**Which pressure gives W4Si3Ge5 (Imm2) the wanted lattice parameter a**

Finding the pressure at which the lattice parameter a of W4Si3Ge5 (Imm2) is 4.56 Å, within 0.01 Å, took several BEEF-vdW calculations in VASP, which I describe below. The settings open to us are 0, 5, 10 and 15 GPa, and no other values can be run.

To begin with I tried 10 GPa, which gave 4.59 Å. The value so far was too high, and since pressure usually shortens the lattice parameters, the next setting had to lie on the side that corrects this. I chose 15 GPa, which gave 4.56 Å. Since this lies within the tolerance, the search was complete after two runs.